For WMo3Te2Se6 (Pm), the share of Se replaced by S is sought at which the formation energy comes to −0.7713 eV/atom, with a tolerance of 0.0100 eV/atom. Each run is a SevenNet-l3i5+D3(BJ) calculation in SevenNet 0.13.0. Calculations are available only at 0, 33.3, 83.3 and 100 %.

The first run, at 83.3 %, gives −0.7342 eV/atom.

The value exceeds the target, but one run alone does not reveal the direction to go. A second run at 0 % gives −0.5402 eV/atom.

A straight line through the last two runs reaches the target at about 99 %. The nearest available setting is 100 %, which gives −0.7723 eV/atom.

This meets the target −0.7713 eV/atom within the tolerance, and no further run is needed.